Pt (fcc): finding the share of Pt replaced by Cu that gives the wanted lattice parameter a

To find the share of Pt replaced by Cu at which the lattice parameter a of Pt (fcc) comes to 3.85 Å, give or take 0.02 Å, I did a series of MEAM runs in LAMMPS 22 Jul 2025. Runs are possible at 0, 25, 75 and 100 % and at no other settings.

I began with 0 % and got 3.92 Å. The next run uses 25 % and gives 3.86 Å. I chose it because the first run, made at the extreme setting, gave a result that was too high, so only settings on one side were left. The target of 3.85 Å is met within the tolerance, and the search stops.